Here the question is which of 10 crystals that contain fluorine gives a density of 3.5 g/cm³. A deviation of 0.1 g/cm³ is allowed. The density is calculated candidate by candidate, using PET-MAD-S 1.6 in UPET.

The table lists the mean atomic mass of each candidate. These values are already known.

```
candidate,mean atomic mass (u)
NaF (P6_3/mmc),21.0
Cs2Pb2Cl5F (Amm2),87.6
BaSrF4 (Pmn2_1),50.2
BiF3 (ReO3 type),66.5
BaGeF6 (R-3m),40.5
CaPbF6 (Fm-3m),45.2
BaSnF6 (R-3m),46.3
CsHgF3 (cubic perovskite),78.1
BaTiF6 (P2/m),37.4
LiGaF4 (P-43m),25.4
```

Among crystals that contain fluorine, a higher mean atomic mass mostly goes with a higher density. Earlier results show this. We use it to pick the next candidate. First comes CsHgF3. Its result is 6.7 g/cm³. The value is too high. The next crystal, NaF, has a lower mean atomic mass: 21.0 u. It gives 2.4 g/cm³. A straight line through the last two results puts the target at a mean atomic mass of about 35.6 u. Among the crystals left, BaTiF6 comes nearest, at 37.4 u. It gives 4.1 g/cm³. Use a straight line through the two latest results. It suggests a mean atomic mass of about 31.6 u. The nearest candidate left is LiGaF4, at 25.4 u. It gives 3.4 g/cm³. This crystal meets the target of 3.5 g/cm³. The search is complete.